The task: find the biaxial strain in the (0001) plane at which GaAlAs2 (R3m) has a mean nearest-neighbour distance of 2.4909 Å, within 0.0005 Å. We use PW91 in GPAW 26.7.0 for each run. The calculations can be done at -1, 0, +1 and +2 %. No other settings are available.

The first try is at 0 %, and it gives 2.4840 Å. The last value was too low. Since stretching a crystal usually moves its atoms apart, the right move is toward +1 %. The result there is 2.4900 Å. The last step helped but did not reach the target. We go further, to +2 %. It gives 2.4912 Å. This is close enough to the target of 2.4909 Å, and we stop after three runs. If we interpolate between the runs, the value hits exactly 2.4909 Å at about +1.75 %.

For reference, the table collects every run described so far. They appear in the order they were made.

| strain (%) | mean nearest-neighbour distance (Å) |
|---|---|
| 0 | 2.4840 |
| 1 | 2.4900 |
| 2 | 2.4912 |